## Finding the strain along [110] under uniaxial stress at which Ti3Al11W2 (P4mm) reaches a target volume per atom

For Ti3Al11W2 (P4mm), which strain along [110] under uniaxial stress brings the volume per atom to 15.06 Å³? We accept a result within 0.02 Å³. Calculations are done with PBEsol, using VASP 6.6.1. Only -2.4, -1.6, -0.8 and 0 % can be used as settings.

At 0 %, the first run gives 15.19 Å³.
The current result is too high. We know that stretching a crystal usually gives it more volume. So we move to -1.6 %. The result there is 15.03 Å³.
The results at -1.6 % and 0 % bracket the target. We try -0.8 %, which lies between them. The value is 15.11 Å³.
Result: no setting works. -1.6 % and -0.8 % sit next to each other and bracket 15.06 Å³. Neither is close enough. The nearest is -1.6 % at 15.03 Å³. Interpolating linearly between them gives about -1.30 %.